Search log for TiSi2O6 (C2): which biaxial strain in the (100) plane gives a density of 2.525 g/cm³, with a tolerance of 0.006 g/cm³? Each point is a rigid-ion Morse calculation in LAMMPS. Runs can be done at -1, 0, +1 and +2 % only.

Run 1, at 0 %, comes out at 2.570 g/cm³.

Because stretching a crystal usually lowers its density, a value that is too high means stepping toward +1 %. Result: 2.528 g/cm³.

This meets the tolerance. Search finished.